## Finding the pressure that gives Fe2Si (P-3m1) a chosen density

The question now is at which pressure the density of Fe2Si (P-3m1) reaches 7.22 g/cm³, to within 0.01 g/cm³. I answer it with PBE calculations in the unnamed plane-wave code. Keep in mind that the only settings I am able to compute are -2, -1, 0, 0.9, 2.1, 4.5, 9, 15, 22.5 and 30 GPa.

At 0 GPa I obtain 7.19 g/cm³. So far the result is too low, and I know that pressure raises the density. That points me to 2.1 GPa. It gives 7.26 g/cm³. A straight line through the last two runs reaches the target at about 0.90 GPa. The nearest setting available is 0.9 GPa, which gives 7.22 g/cm³. This is close enough. The answer is 0.9 GPa, where the value is 7.22 g/cm³.